BN (P6_3/mmc): uniaxial strain along z required for a given volume per atom

The question was at which uniaxial strain along z the volume per atom of BN (P6_3/mmc) would be 8.43 Å³, with a tolerance of 0.01 Å³. It was answered by runs with PBEsol in the unnamed code. The available settings were limited to -3, -2.4, -1.8, -1.2, -0.6 and 0 %, and no runs were made at other values.

At 0 %, the starting point, the result was 8.68 Å³.

It was known that stretching a crystal usually gives it more volume. As the value was too high, -0.6 % was chosen next, and it gave 8.63 Å³.

From the last two runs, a linear estimate placed the target at roughly -3.00 %. The nearest setting available was -3 %, which gave 8.42 Å³.

The target of 8.43 Å³ was thereby met within the tolerance, and the search ended after three runs.